## Searching crystals of two elements for a crystal with a chosen mean nearest-neighbour distance

This search aims to find which of 9 crystals of two elements reaches a mean nearest-neighbour distance of 3.04 Å, to within 0.04 Å. The calculations use AM05 in ABINIT 10.8.3, one crystal after another.

What is known beforehand is the mean atomic mass of each crystal, listed in the table below.

```
candidate          mean atomic mass (u)
AlAg (R-3m)                       67.43
CaH2 (fluorite)                   14.03
NaCl (rock salt)                  29.22
BN (NiAs type)                    12.41
BN (zinc blende)                  12.41
ZrB2 (P6/mmm)                     37.61
SnC (zinc blende)                 65.36
Al5Mo (P6_322)                    38.48
PbSe (rock salt)                 143.09
```

Earlier results for crystals of two elements offer a useful guide: among them, a higher mean atomic mass mostly goes with a larger mean nearest-neighbour distance. That pattern shapes the choice of which candidate to try.

For Al5Mo, the first crystal tried, the result is 2.74 Å. The result falls short, which calls for a crystal with a higher mean atomic mass. The choice falls on SnC, at 65.36 u, and the calculation gives 2.18 Å. The result for SnC moved away from the target, against the rule of thumb, so the mean atomic mass is evidently not all that counts. The search goes on. Being too low, the result points towards a higher mean atomic mass, so PbSe is tried next. Its mean atomic mass is 143.09 u, and it yields 3.06 Å. This is within the tolerance of the target value, so this crystal is the answer.